Density of ZrHfSnO6 (P3m1) as a function of pressure

For ZrHfSnO6 (P3m1), which pressure gives a density of 8.594 g/cm³? Within 0.020 g/cm³ is close enough. Calculations with PET-OMAD-S in UPET will tell. Bear in mind that the runs are limited to 0, 5, 10 and 15 GPa.

A first calculation at 0 GPa gives 8.277 g/cm³.

The current value is too low. It is known that pressure raises the density. This points towards 10 GPa, which gives 8.602 g/cm³. That lies within the tolerance. The search is complete after two runs.